Selecting from crystals of four elements by maximum zone-centre phonon frequency without LO shift

This section searches 9 crystals of four elements for one with a maximum zone-centre phonon frequency without LO shift of 403.21 cm⁻¹, within 10.00 cm⁻¹, calculating one candidate at a time with PET-OMat-S in UPET. The table below lists the bulk modulus of each candidate, taken from earlier calculations.

```json
[
  {"candidate": "Hf3Co3SiGe2", "structure": "P-62m", "bulk modulus (GPa)": 169.21},
  {"candidate": "TbCoAgB2", "structure": "I-4m2", "bulk modulus (GPa)": 149.62},
  {"candidate": "Co2PdPtO4", "structure": "C2/m", "bulk modulus (GPa)": 187.61},
  {"candidate": "AlGa2TlP4", "structure": "Pm", "bulk modulus (GPa)": 68.52},
  {"candidate": "Hf2RuWN4", "structure": "Pmmm", "bulk modulus (GPa)": 262.76},
  {"candidate": "Li2FeCoAs2", "structure": "P-4m2", "bulk modulus (GPa)": 64.05},
  {"candidate": "Sr2MnCoO6", "structure": "P4/mmm", "bulk modulus (GPa)": 121.72},
  {"candidate": "Ti2Al6CuPt3", "structure": "Cmmm", "bulk modulus (GPa)": 143.85},
  {"candidate": "Zn2AuIrGe2", "structure": "R3m", "bulk modulus (GPa)": 95.46}
]
```

Guiding the choice is a trend seen in earlier results for crystals of four elements: a higher bulk modulus mostly goes with a higher maximum zone-centre phonon frequency without LO shift. First comes Hf2RuWN4, whose maximum zone-centre phonon frequency without LO shift comes out as 591.36 cm⁻¹. The next candidate, Co2PdPtO4, has a lower bulk modulus (187.61 GPa), as the last result was too high. It gives 695.13 cm⁻¹. The result for Co2PdPtO4 moved away from the target, against the rule of thumb, so the bulk modulus is not all that counts. The search continues. Since the result is too high, the next candidate has a lower bulk modulus. AlGa2TlP4, with 68.52 GPa, gives 398.38 cm⁻¹. With this crystal found, the search is complete after three runs.